The question was at which biaxial strain in the (001) plane the volume per atom of Hf2GeSnO8 (Immm) would reach 11.79 Å³, within 0.02 Å³, and we answered it with MACE-MPA-0 calculations in MACE 0.3.16. Only the settings -2.4, -1.6, -0.8 and 0 % are admissible for the calculations.

To begin with we ran at -2.4 %, and the result was 11.46 Å³. At this point the value was too low. We knew that stretching a crystal usually gives it more volume, so we moved to -0.8 %, which gave 11.78 Å³. So we had hit the target within the tolerance and stopped.